The question here is at which strain along [010] under uniaxial stress the transverse strain of AlIn2AsP2 (Cm) reaches -0.55 %, within 0.06 %. We answer it with PBEsol calculations in Quantum ESPRESSO. Runs can be done at -2, -1, +1 and +2 %, but not at any setting in between or beyond.

A first calculation at -2 % yields 0.55 %. The value we have is too high, and we know that a crystal that is stretched in one direction usually shrinks across it. That points us to -1 %. This run gives 0.28 %.

A linear estimate from the last two runs points to about +2.1 %. We use +2 %, the nearest setting we can run, and obtain -0.56 %. That meets the target of -0.55 %. The search is complete after three runs.

The following table gathers the runs above, listed in the sequence in which they were performed.

<table>
<tr><th>strain (%)</th><th>transverse strain (%)</th></tr>
<tr><td>-2</td><td>0.55</td></tr>
<tr><td>-1</td><td>0.28</td></tr>
<tr><td>2</td><td>-0.56</td></tr>
</table>